The aim is to find the pressure that gives TaNbP2 (P-6m2) a lattice parameter c of 6.62 Å, to within 0.01 Å. Runs with PBE+rVV10L in VASP settle the question. Runs are available only at the following settings: 0, 4, 8 and 16 GPa.

The search starts at 0 GPa, which gives 6.69 Å. Going to 8 GPa is the natural next step, because the value is too high and pressure usually shortens the lattice parameters. The run at 8 GPa gives 6.65 Å. A linear estimate from the last two runs points to about 14.0 GPa. The run is made at 16 GPa, the nearest available setting, and yields 6.62 Å. This result is close enough to the target of 6.62 Å, and the search stops after three runs.